Search for a chosen Debye temperature among crystals that contain aluminium

A Debye temperature of 543.84 K, within 20.00 K, is sought among 14 crystals that contain aluminium. Candidates are calculated one after another with MACE-MPA-0+D3(BJ) in MACE 0.3.16. For each candidate, the mean nearest-neighbour distance was calculated earlier. These values appear below.

| candidate | mean nearest-neighbour distance (Å) |
|---|---|
| Sc3Al4GaN8 (Cm) | 1.9300 |
| LuYAl2O6 (Imm2) | 1.9492 |
| ZnAl6SiN8 (Pm) | 1.8467 |
| ScTaNbAlO8 (Cm) | 1.9128 |
| Al2Ga6P7N (Pm) | 2.2579 |
| GaAlAs2 (P-4m2) | 2.4534 |
| GdAl2GaO6 (R3) | 1.9415 |
| Zn2Al3GaO8 (Cm) | 1.9062 |
| ScAl2Ag3O6 (C2/m) | 1.9959 |
| Al3As2PO12 (C2) | 1.6663 |
| Al2SeS2 (Imm2) | 2.3039 |
| ScAlO3 (P6_3/mmc) | 1.9161 |
| HfAl2PbO6 (P4/mmm) | 1.9901 |
| AlInBi2 (F-43m) | 2.7967 |

In crystals that contain aluminium, the mean nearest-neighbour distance and the Debye temperature mostly move in opposite directions, as earlier results show. Those with a larger mean nearest-neighbour distance thus tend to have a lower Debye temperature. This guided the search. The search starts with Sc3Al4GaN8. The result is 626.77 K. This lies above the target. A larger mean nearest-neighbour distance is needed. ScAl2Ag3O6 has 1.9959 Å and gives 472.67 K. This falls short of the target. GdAl2GaO6 is chosen next, since its mean nearest-neighbour distance of 1.9415 Å is smaller. The result is 567.77 K. This exceeds the target. HfAl2PbO6 is chosen next, since its mean nearest-neighbour distance of 1.9901 Å is larger. The result is 542.49 K. The crystal meets the condition. The search took four runs.